Among 12 films with (11-20) faces, one with an electron affinity of 3.648 eV, within 0.100 eV, is sought. Each candidate gets its own HSE06@PBE calculation in GPAW. These calculations use structures previously relaxed with PBE. Each candidate and its band gap, computed earlier:

```
candidate,crystal structure,film,band gap (eV)
SnPbO2(11-20),R3m,3.8 Å,3.0
AlGa2As3(11-20),P3m1,6.1 Å,0.9
Zn2TeS(11-20),R3m,6.2 Å,2.7
Cd3SeS2(11-20),P3m1,6.4 Å,2.5
MgBe3O4(11-20),P3m1,5.7 Å,5.7
CsRbH2(11-20),R-3m,4.4 Å,3.2
Al2SbAs(11-20),R3m,10.6 Å,1.1
RbKGeF6(11-20),P3m1,8.8 Å,7.5
Ca2Zn2SeS3(11-20),P3m1,4.2 Å,3.7
LiO(11-20),P6_3/mmc,7.9 Å,4.0
AlBN2(11-20),P3m1,4.3 Å,3.2
Al4Ga6Sb5P5(11-20),–,"9 Å, P at the surface",1.0
```

The choice follows earlier results for films with (11-20) faces: those with a larger band gap mostly have a smaller electron affinity. First candidate: MgBe3O4(11-20), with an electron affinity of 1.816 eV. Since the value is too low, Zn2TeS(11-20) is tried next for its smaller band gap of 2.7 eV. It gives 3.408 eV. Following a straight line through the last two results, a band gap of about 2.2 eV should fit. Cd3SeS2(11-20), with 2.5 eV, is the nearest remaining and gives 3.991 eV. Search closed without a match. The results so far and the search rule put the wanted band gap between 2.5 eV and 2.7 eV, but no untried candidate falls in that range. Closest: Zn2TeS(11-20), at 3.408 eV.